The question is simple to state: what biaxial strain in the (0001) plane gives V3Pb (P6_3/mmc) a mean nearest-neighbour distance of 2.587 Å, to within 0.001 Å? Calculations with PET-OMat-S in UPET provide the answer. I can only run the calculation at the following settings: -1, -0.5, 0, +0.5 and +1 %.

I start with a run at 0 % and obtain 2.582 Å. My result is too low at this point. Since stretching a crystal usually moves its atoms apart, the next setting should be +1 %. It gives 2.591 Å.

If I draw a straight line through the last two results, it meets the target near +0.56 %. I run the closest available setting, +0.5 %, and obtain 2.587 Å. With this I have reached 2.587 Å within the tolerance, after three runs in all.